We seek the pressure at which NaS (P-62m) has a mean nearest-neighbour distance of 2.502 Å, to within 0.002 Å. The mean nearest-neighbour distance is calculated with PBE+D3 using Quantum ESPRESSO. Consider only 0, 0.5, 1 and 2 GPa, since runs at any other setting are not possible here.

Start with 0 GPa. The result is 2.511 Å. The current result is too high. It is known that pressure usually brings the atoms closer together. The search therefore moves to 0.5 GPa, which gives 2.502 Å. This lies within the tolerance, and the search ends.